The goal is the strain along [0001] under uniaxial stress at which Bi3Se4 (R-3m) has a volume per atom of 29.439 Å³, to within 0.030 Å³. Each run uses rev-vdW-DF2 in VASP. Only -2, -1, 0, +1 and +2 % are open to calculation.

A first calculation at 0 % gives 29.130 Å³. The result is too low, and stretching a crystal usually gives it more volume. So +1 % is the next setting. It yields 29.268 Å³. Assuming a straight line through the last two runs, the target falls at about +2.2 %. The nearest setting, +2 %, gives 29.426 Å³. This meets the target, 29.439 Å³, within the tolerance. The search took three runs.